The goal was to find, among 8 crystals that contain bismuth, a crystal with a lattice thermal conductivity at 300 K of 5.2 W/(m K), give or take 0.2 W/(m K). Candidates were calculated one by one with PBEsol in VASP 6.6.1.

The transverse speed of sound of the candidates had been calculated before, and the values appear in the table below.

| candidate | transverse speed of sound (km/s) |
|---|---|
| Ga2InBi2As (I-4m2) | 1.664 |
| ScNiBi (half-Heusler) | 2.601 |
| SrBi2O6 (P-31m) | 2.275 |
| LuBi2IO4 (P4/mmm) | 2.178 |
| Ca3BiN (Pm-3m) | 3.185 |
| YNiBi (half-Heusler) | 2.467 |
| Li3Bi (Fm-3m) | 2.121 |
| In4BiP3 (P-43m) | 2.121 |

Earlier results for crystals that contain bismuth showed that those with a higher transverse speed of sound mostly had a higher lattice thermal conductivity at 300 K, and this guided the choice.

The first candidate was LuBi2IO4, with a lattice thermal conductivity at 300 K of 4.9 W/(m K).

The value was too low, pointing to a higher transverse speed of sound. The next candidate, SrBi2O6 with 2.275 km/s, gave 5.1 W/(m K).

This crystal met the target, and the search ended there.